We want to know the biaxial strain in the (001) plane for which the band gap of Ge5SnN8 (Pm) comes to 1.578 eV within 0.010 eV. Calculations with PBEsol, carried out in Quantum ESPRESSO, will tell us. For this task, the runs have been set up at -1.2, 0, +1.2 and +2.4 % and at no other settings.

Our first run is at +1.2 %, and it comes out at 1.500 eV. The value lies below the target. Since one run does not show the direction, we try 0 % next, which gives 1.583 eV. This meets the target of 1.578 eV within the tolerance, and the search is complete.